At which biaxial strain in the (001) plane does the density of MnFeNi6 (P4/mmm) come to 8.565 g/cm³, within 0.010 g/cm³? We find out with PBE in VASP. Only a fixed set of settings is available: -0.75, 0, +0.75 and +1.5 %.

Run one uses 0 % and yields 8.538 g/cm³. Here stretching a crystal usually lowers its density. Our result is too low, so -0.75 % is the sensible next step. It yields 8.596 g/cm³. The target of 8.565 g/cm³ sits between the results of -0.75 % and 0 %, two adjacent settings. Neither is close enough. So the search stops here. The nearer one is 0 %, which gives 8.538 g/cm³. A straight line between them meets the target at about -0.35 %.